At what biaxial strain in the (10-10) plane does TaN (P-62m) reach a strain normal to the plane of -0.98 %, to within 0.10 %? I run r2SCAN calculations in VASP 6.6.1 to answer that. The available runs cover -1.5, -0.75, +0.75 and +1.5 %, with nothing in between.

The first run, at -1.5 %, gives 1.07 %. At this point the result is too high, and a crystal that is stretched in a plane usually gets thinner across it. That points to +0.75 %, and the run there gives -0.50 %. A straight line through the last two results points to about +1.44 %. I run +1.5 %, the closest setting available, and it gives -0.99 %. That is within the tolerance, and the search stops here.